**A target density of states near the Fermi level among films that contain tantalum**

We search among 9 films that contain tantalum for one with a density of states near the Fermi level of 0.38 states/eV per atom within 0.02 states/eV per atom, computing one candidate at a time with PBEsol in VASP. The following table gives the mean nearest-neighbour distance of the candidates, as obtained in earlier calculations.

```
candidate       crystal structure                     film  mean nearest-neighbour distance (Å)
ScTaAlGa(110)                   –   7 Å, Al at the surface                                2.720
TaNbW2Si8(010)               Cmm2                    8.0 Å                                2.530
TaWMoSi6(001)                   –  10 Å, Ta at the surface                                2.589
TaSiGe(0001)               P3_212                    6.7 Å                                2.617
Ta2N(110)                I4_1/amd                    4.6 Å                                2.020
TiTaC2(11-20)                R-3m                    9.3 Å                                2.121
TaAl2Pt(010)               Pmc2_1                   17.0 Å                                2.668
ScTaC2(11-20)                R-3m                    6.3 Å                                2.093
TaNb(100)                  P2_1/m                    8.4 Å                                2.694
```

Earlier results indicate that, among films that contain tantalum, the density of states near the Fermi level is mostly higher when the mean nearest-neighbour distance is larger. We let this guide the search. We begin with TaWMoSi6(001) and find 0.43 states/eV per atom. Too high. Next comes TiTaC2(11-20), with a smaller mean nearest-neighbour distance of 2.121 Å. We obtain 0.38 states/eV per atom. This crystal matches the target of 0.38 states/eV per atom, and the search stops after two runs.